## Si3C5 (P-43m): volume per atom controlled by biaxial strain in the (001) plane

We sought the biaxial strain in the (001) plane at which the volume per atom of Si3C5 (P-43m) reaches 9.380 Å³ within 0.010 Å³, using SevenNet-l3i5 calculations in SevenNet 0.13.0. Calculations are available only at the following settings: -2.25, -1.5, -0.75 and 0 %.

We began at -0.75 %, which yields 9.308 Å³.

Because stretching a crystal usually gives it more volume, a value that is too low indicates on which side the target lies. The next run was therefore made at 0 % and yielded 9.374 Å³. With the target of 9.380 Å³ reproduced within the tolerance, the search is complete.